This entry identifies which of 10 crystals that contain carbon has a static permittivity of 7.2, within 0.2. It calculates the static permittivity for one candidate at a time with PBEsol in VASP 6.6.1.

Each candidate already has a calculated band gap from earlier work, listed here:

| candidate | band gap (eV) |
|---|---|
| Si3SnC4 (P3m1) | 0.971 |
| CO2 (P4_12_12) | 6.486 |
| SiC5 (P3m1) | 1.008 |
| CaC2 (I4/mmm) | 1.053 |
| LiAlC2O6 (R-3) | 4.639 |
| Mg2ZnC3N6 (C2/m) | 2.856 |
| SiSn3C4 (P-43m) | 1.636 |
| BC2N (P222_1) | 1.992 |
| Al4CN2O (I-42m) | 1.854 |
| CO2 (I-42d) | 7.552 |

In earlier results for crystals that contain carbon, the static permittivity is mostly lower when the band gap is larger. The candidates are chosen with this in mind.

The first result, for Si3SnC4, is 11.3.

That is too high, so the next candidate has a larger band gap: LiAlC2O6, with a band gap of 4.639 eV. It gives 8.0.

Too high. A candidate with a larger band gap follows, namely CO2 (P4_12_12) at 6.486 eV, and yields 7.1.

This crystal meets the target of 7.2, so no further candidate follows.